At which share of S replaced by Se does the transverse speed of sound of K2S (antifluorite) come to 1.930 km/s, within 0.020 km/s? This is found out here by a series of calculations with PBEsol, carried out in VASP. Calculations can be run only at the following settings: 0, 25, 50, 75 and 100 %.

The search is started at 25 %, where 2.209 km/s is obtained. So far the value is too high. One run is not enough to show which way to go, so the calculation is repeated at 0 %, giving 2.332 km/s. A linear estimate from the last two runs puts the target at about 82 %. Since the nearest setting that can be used is 75 %, the next run is made there. It gives 2.006 km/s. From the last two runs, a straight line gives about 92 % for the target. The closest available setting, 100 %, is chosen, and 1.927 km/s is found. The result is close enough to the target, 1.930 km/s, and no further runs are needed. In total, four runs were made.